The question addressed here was at which pressure the basal-plane product of resistivity and mean free path of Al2Cu (I4/mcm) would equal 7.947 ×10⁻¹⁶ Ω m² to within 0.020 ×10⁻¹⁶ Ω m². It was answered with PBEsol calculations in VASP. The grid of settings comprised 0, 2.5, 5 and 7.5 GPa only.

A first calculation was made at 0 GPa and gave 7.900 ×10⁻¹⁶ Ω m².

The starting run was made at the end of the available range, and its value was too low. Only settings on one side were left, and 2.5 GPa was tried next. It gave 7.999 ×10⁻¹⁶ Ω m².

No available setting reproduced the target of 7.947 ×10⁻¹⁶ Ω m² within the tolerance. It lay between the results for the neighbouring settings 0 GPa and 2.5 GPa. The better of these was 0 GPa, with 7.900 ×10⁻¹⁶ Ω m², and a straight line through both results crossed the target at approximately 1.2 GPa.